To find the strain along [100] under uniaxial stress at which NbAs (I4_1md) attains a density of 7.73 g/cm³, within 0.01 g/cm³, we performed a series of PBE calculations with CP2K 2026.2. Since runs are possible only at -1.5, 0, +1.5 and +3 %, the answer is restricted to these values.

Starting at 0 %, we obtain 7.76 g/cm³. It is known that stretching a crystal usually lowers its density. As the current result was too high, this pointed to +3 % as the next setting, and the run there gave 7.70 g/cm³. From a linear estimate through the previous two runs, the target should lie at about +1.5 %. The closest setting that can be used is +1.5 %, and it gives 7.73 g/cm³. This is close enough to the target of 7.73 g/cm³ to fall within the tolerance, which ended the search.